**Searching crystals that contain aluminium for a target density**

Among 9 crystals that contain aluminium, I wanted one with a density of 5.193 g/cm³, to within 0.100 g/cm³. The density was calculated with rSCAN in VASP 6.6.1 for one candidate at a time. This table gives the mean atomic mass of each candidate, known before the search.

```
candidate	mean atomic mass (u)
AlInAs2 (R3m)	72.9
AlN (zinc blende)	20.5
Y2ScAlO6 (R-3)	34.6
VAlO4 (Cmmm)	23.7
AlCo (CsCl type)	43.0
AlCu3 (P4/mmm)	54.4
AlGa2Sb3 (I-4m2)	88.6
Ta2NbAl6 (C222)	68.5
Na2AlGaO4 (C2/m)	25.8
```

I chose the next candidate using a trend from earlier results for crystals that contain aluminium: where the mean atomic mass is higher, the density is mostly higher as well. For Y2ScAlO6, the first one I calculated, the density is 5.087 g/cm³. Since the result is below the target, I picked AlCu3, with a higher mean atomic mass of 54.4 u. Its result is 7.459 g/cm³. From a linear estimate over the last two runs, the mean atomic mass should be about 35.5 u. The closest remaining candidate is AlCo at 43.0 u, which gives 6.372 g/cm³. After three runs, the search ends without a match. Going by the results so far and the rule I used to pick candidates, the crystal I am after should have a mean atomic mass between 34.6 u and 43.0 u, but none of the untried candidates falls in that range. The closest I got was Y2ScAlO6, at 5.087 g/cm³.